We are looking among 10 crystals of two elements for one with a density of 18.007 g/cm³, give or take 0.600 g/cm³. Candidates are calculated one by one with optB86b-vdW in VASP. The table gives the mean atomic mass of each candidate, which is known in advance.

```
candidate    structure  mean atomic mass (u)
FePt3       Cu3Au type                   160
Ta3W5            Im-3m                   183
SnBi         rock salt                   164
Fe2Co             Fmmm                    57
LiGa             Fd-3m                    38
CaIr2      cubic Laves                   142
V3Si             Pm-3n                    45
MnPd            P4/mmm                    81
Al7Si           P4/mmm                    27
Si2Sn           P6/mmm                    58
```

Among crystals of two elements, those with a higher mean atomic mass mostly have a higher density as well, judging by earlier results. That shapes which candidate we try.

The first candidate is Al7Si, and its density comes out at 2.782 g/cm³.

Below target, so on to Ta3W5, where the mean atomic mass is higher (183 u). It gives 18.355 g/cm³.

That matches the target of 18.007 g/cm³, and the search ends with this crystal.